## Which of the crystals that contain gadolinium has the wanted net spin moment per atom

Out of 11 crystals that contain gadolinium, I wanted one whose net spin moment per atom came to 3.53 μB within 0.10 μB. I ran PBEsol calculations in the unnamed plane-wave code, one candidate after another. The mean nearest-neighbour distance of each candidate was already known from earlier calculations:

| candidate | mean nearest-neighbour distance (Å) |
|---|---|
| LiGd (CsCl type) | 3.20 |
| Gd2GaAu2Bi (P-6m2) | 2.85 |
| LaGdCuO4 (Cmmm) | 2.14 |
| Gd2I2NCl (P-4m2) | 2.86 |
| GdAs (rock salt) | 2.90 |
| SmGd (NiAs type) | 3.58 |
| GdY3Al4O12 (Pm) | 1.97 |
| GdInPt4 (F-43m) | 2.82 |
| GdFe3 (R-3m) | 2.53 |
| CeGdCuO4 (Cmcm) | 2.15 |
| ThGd (CsCl type) | 3.40 |

For crystals that contain gadolinium, a larger mean nearest-neighbour distance had mostly gone with a larger net spin moment per atom in earlier results. I chose candidates with that in mind.

1. I started with LaGdCuO4, which gave 1.00 μB.
2. Since the value was too low, I went for Gd2GaAu2Bi, with a larger mean nearest-neighbour distance of 2.85 Å. It came out at 2.42 μB.
3. From a linear estimate based on the last two results, the target corresponded to a mean nearest-neighbour distance of roughly 3.41 Å. The closest remaining candidate was ThGd, at 3.40 Å, which gave 3.57 μB.

That matched the target of 3.53 μB within the tolerance, which made this crystal the answer.